**Looking through crystals of space group P4/mmm for a given volume per atom**

I am looking for a crystal among 9 crystals of space group P4/mmm whose volume per atom is 25.87 Å³, within 1.00 Å³. Each candidate is calculated in turn with PBE in VASP.

The mean atomic mass of each candidate is already known and is listed below.

| candidate | mean atomic mass (u) |
|---|---|
| MgTi2N3 | 27 |
| In2S | 87 |
| Sr3O | 70 |
| LuGaP2 | 77 |
| Li2Ge4N | 45 |
| Sb3As | 110 |
| CrRuB2N | 38 |
| InB2As3 | 60 |
| Ba2Br | 118 |

For crystals of space group P4/mmm, earlier results suggest that a higher mean atomic mass mostly goes with a larger volume per atom, and the choice of candidates follows this.

The calculation for Ba2Br, the first candidate, gives 49.82 Å³. Too high, so I pick InB2As3, whose mean atomic mass is lower at 60 u. Its result is 17.03 Å³. The last two results, on a straight line, call for a mean atomic mass near 76 u. LuGaP2 comes closest with 77 u and gives 20.02 Å³. A straight line through the last two results puts the target at a mean atomic mass of about 110 u. Of those left, Sb3As comes nearest (110 u). It gives 25.11 Å³. With this, the crystal that meets the target of 25.87 Å³ is found, and the search ends.